Among 9 crystals that contain phosphorus, one is to be found whose longitudinal speed of sound equals 11.99 km/s within a tolerance of 0.09 km/s. The candidates are calculated one after another, with LDA in CP2K.

Below, each candidate is listed together with its known mean atomic mass.

```
candidate,mean atomic mass (u)
B4P3N (P-43m),18.8
Ga4P3N (P-43m),48.2
Al4P3N (P-43m),26.9
Al3Ga2InP6 (P31m),43.4
GaIn2AsP2 (I-4m2),72.7
Zn2SiGeP4 (I-4),44.4
Al4AsP3 (Pm-3m),34.5
InBP2 (P-4m2),46.9
AlGaPN (R3m),35.4
```

For crystals that contain phosphorus, earlier results indicate that the longitudinal speed of sound is mostly lower where the mean atomic mass is higher. This trend is used in choosing the next candidate. The search is begun with Ga4P3N, for which 6.35 km/s is obtained. As the result is too low, B4P3N is taken next, its mean atomic mass of 18.8 u being lower. The calculation gives 12.03 km/s. This crystal meets the target within the tolerance, and no further candidates are examined after two runs.